Which of 8 crystals of four elements has a minimum direct gap of 2.075 eV, within 0.100 eV? We calculate the minimum direct gap for one candidate at a time with PBE0@PBE in GPAW 26.7.0. The crystal structures come from a prior relaxation with r2SCAN. The following table gives the mean atomic mass of the candidates, known before the search.

```
candidate           mean atomic mass (u)
SrZr2SnO6 (P4/mmm)                 48.48
SiGeSn2O8 (I-4)                    38.84
AgHgAsTe3 (Cc)                    127.70
ZnCd2Te2Se (Imm2)                 104.06
BaZr2PbO6 (Fm-3m)                  62.30
Mg3Zn3Cd2S8 (Cmm2)                 46.90
Zn2Al3InO8 (R-3m)                  32.47
HfGe4SnO8 (P2/m)                   51.12
```

The search draws on earlier results for crystals of four elements, which show that a higher mean atomic mass mostly comes with a smaller minimum direct gap. The search begins with SrZr2SnO6. Its minimum direct gap comes out at 4.913 eV. Since the value is too high, the next choice is ZnCd2Te2Se, with a higher mean atomic mass of 104.06 u. The calculation returns 2.005 eV. With 2.005 eV, ZnCd2Te2Se falls within the tolerance, and the search stops after two runs.